Screening of crystals that contain oxygen by band gap

Among 8 crystals that contain oxygen, a crystal with a band gap of 2.58 eV is sought, within a tolerance of 0.04 eV. Each candidate is calculated in turn, with PBE+D4 in the unnamed plane-wave code.

The mean nearest-neighbour distance of each candidate is known from earlier calculations and is listed below.

| candidate | mean nearest-neighbour distance (Å) |
|---|---|
| CsNaH2O2 (Pm) | 1.52 |
| CsRbNa2H4O4 (Cm) | 1.49 |
| NaCuH2O2 (C2) | 1.35 |
| SiO2 (P4_2/mnm) | 1.77 |
| Na2O (P6_3/mmc) | 2.40 |
| RbNaH2O2 (Pm) | 1.50 |
| MgZn2O3 (P-3m1) | 2.13 |
| Ag2O (CdI2 type) | 2.31 |

Among crystals that contain oxygen, a larger mean nearest-neighbour distance has in earlier results mostly gone with a smaller band gap, and the selection is made accordingly.

1. Starting with Ag2O, the result was 0.00 eV.
2. Too low. Following the rule of thumb, CsNaH2O2 was chosen next for its smaller mean nearest-neighbour distance of 1.52 Å, and it gave 2.53 eV.
3. Drawing a straight line through the previous two results pointed to a mean nearest-neighbour distance of about 1.50 Å. Among those left, RbNaH2O2 (1.50 Å) was closest. Its result was 2.57 eV.

This identifies the crystal in question, and no further candidates were examined.